In this search, the setting that changes is the strain along [001] under uniaxial stress, and the goal is a band gap of 1.43 eV for WMo3S8 (Imm2), within 0.01 eV. All runs use GFN1-xTB in tblite 0.8.0. Before these calculations, each structure was relaxed with another method, PBE+D3(BJ). Only the following settings can be computed: -0.75, 0, +0.75 and +1.5 %.

At 0 %, the starting point, the result is 1.51 eV. That is too high, and a single run does not show which way to move, so a second run is made at +1.5 %. It gives 1.39 eV. A linear estimate from the last two runs puts the target near +1.00 %. The nearest setting we can use is +0.75 %, and it yields 1.45 eV. The target of 1.43 eV lies between the results for +0.75 % and +1.5 %, two neighbouring settings, but neither of them comes within the tolerance. The closer of the two is +0.75 %, with 1.45 eV. A straight line drawn between the two results would reach the target at about +1.00 %.